## Screening crystals of space group I-42m by volume per atom

Target: a volume per atom of 23.6 Å³, within 0.4 Å³. Candidates: 10 crystals of space group I-42m. Each is calculated in turn with vdW-DF-C09, using SIESTA 5.4.2. Already known for every candidate is its mean atomic mass:

| candidate | mean atomic mass (u) |
|---|---|
| Sr3Li4PbN4 | 46 |
| AgIO4 | 50 |
| Li2ZnSnS4 | 41 |
| Au2HgSnSe4 | 129 |
| Cu2ZnSnSe4 | 78 |
| Cu2HgSnSe4 | 95 |
| SrLi4Pb3N4 | 66 |
| ZnAg2SnS4 | 66 |
| Ag2HgSnSe4 | 106 |
| BaNa2SiS4 | 42 |

The choice uses a trend from earlier results for crystals of space group I-42m: where the mean atomic mass is higher, the volume per atom is mostly larger. Starting with ZnAg2SnS4, the calculation gives 22.8 Å³. Since the value is too low, the next candidate has a higher mean atomic mass: Cu2ZnSnSe4, with 78 u. Result: 23.7 Å³. This crystal meets the target 23.6 Å³, and the search ends.